## Identifying, among crystals of two elements, a crystal with a given density of states near the Fermi level

Among 8 crystals of two elements, a crystal with a density of states near the Fermi level of 0.55 states/eV per atom, within 0.03 states/eV per atom, was sought by calculating the density of states near the Fermi level of one candidate after another with LDA in Elk. The atomic positions and cell shapes had been optimized beforehand with r2SCAN+rVV10. The following table lists the candidates with their previously known mean atomic masses.

```
candidate  structure  mean atomic mass (u)
SnO           P4/nmm                    67
TiS2            R-3m                    37
AuO2            R-3m                    76
ReTe2       P6_3/mmc                   147
Se2C       CdI2 type                    57
AuO2            Fmmm                    76
MoS2            R-3m                    53
NiO2        fluorite                    30
```

In earlier results for crystals of two elements, the mean atomic mass and the density of states near the Fermi level mostly rise together, and this relation guided which candidate came next.

The search begins with ReTe2, which gives 0.81 states/eV per atom. The value being too high, the search turns to AuO2 (Fmmm), which has a lower mean atomic mass (76 u). Its calculated value is 0.78 states/eV per atom. This is too high, so a crystal with a lower mean atomic mass is taken next: MoS2, with a mean atomic mass of 53 u. It gives 0.48 states/eV per atom. According to a linear estimate, the target corresponds to a mean atomic mass of about 58 u. The candidate closest to this among those left is Se2C (57 u), with a result of 0.57 states/eV per atom. Its result meets the target of 0.55 states/eV per atom within the tolerance, which identifies it as the crystal sought.